One candidate at a time, calculations with LDA in SIESTA 5.4.2 determine the formation energy until one of 12 crystals of space group C2/m gives -1.7404 eV/atom within 0.0500 eV/atom.

The table below lists the mean nearest-neighbour distance for each candidate, taken from earlier calculations.

```
candidate   mean nearest-neighbour distance (Å)
SbAsTe2S                                 2.7013
ScInN2                                   2.2388
ZrPtSe4                                  2.5739
AlGa2Au3O6                               1.9623
NbW6                                     2.7074
Mo2Se3S                                  2.4569
NiRuSi4                                  2.3105
Zr2Si3GeN8                               1.8716
NiCu7                                    2.4650
PdAs2S6                                  2.2795
Co5Rh                                    2.4103
PdBi2S6                                  2.3497
```

In earlier results for crystals of space group C2/m, the formation energy is mostly higher when the mean nearest-neighbour distance is larger. The candidates are chosen with this in mind.

ScInN2 comes first and gives -1.3384 eV/atom. That is too high, so the next candidate has a smaller mean nearest-neighbour distance: AlGa2Au3O6, with a mean nearest-neighbour distance of 1.9623 Å. It gives -1.7643 eV/atom. This matches the target of -1.7404 eV/atom, and the search ends after two runs.